The search determines the biaxial strain in the (11-20) plane at which the strain normal to the plane of Li2TiMoO6 (R3) reaches 2.01 % to within 0.20 %, using PBE calculations in Quantum ESPRESSO 7.5. The runs are restricted to -3, -1.5, +1.5 and +3 %.

The first run, at +3 %, gives -1.62 %.

The result is too low, and because a crystal that is stretched in a plane usually gets thinner across it, the correction points toward -1.5 %. The run there gives 0.98 %.

A linear estimate places the target at about -3.3 %. The run at the nearest setting, -3 %, yields 2.06 %.

As this lies within the tolerance, no further runs are needed. The search took three runs.

The runs described above are listed below in the order performed.

| strain (%) | normal strain (%) |
|---|---|
| 3 | -1.62 |
| -1.5 | 0.98 |
| -3 | 2.06 |